At what pressure does the volume per atom of BaSn2PbO6 (Pmm2) reach 13.482 Å³, within 0.060 Å³? Calculations with TPSS in VASP 6.6.1 are used to answer this. Calculations are available only at 0, 4, 8 and 16 GPa.

The search begins at 0 GPa, with a result of 14.137 Å³. So far the value is too high. The next setting, 8 GPa, is chosen on the side indicated by the fact that pressure lowers the volume per atom, and it gives 13.450 Å³. At 8 GPa the value is 13.450 Å³, which meets the target of 13.482 Å³. The search took two runs. Exactly 13.482 Å³ would require about 7.63 GPa, as interpolation between the runs shows.